**Adjusting share of Si replaced by Li to reach a target maximum gap near the Fermi level in SiO2 (I-42d)**

The question is at which share of Si replaced by Li the maximum gap near the Fermi level of SiO2 (I-42d) reaches 4.051 eV, within 0.100 eV. We answer it with r2SCAN calculations in the unnamed code. For this question, the choice is limited to 0, 6.25, 12.5 and 25 %, since those are the only settings at which runs are possible.

A first calculation at 0 % returns 6.556 eV. Starting from an extreme setting, the first result was too high. Settings on that side are exhausted by definition, so we move inward to 12.5 %. The result there is 4.831 eV. The last change helped but fell short. Pushing on to 25 % yields 4.088 eV. That result is close enough to the target, and the search ends.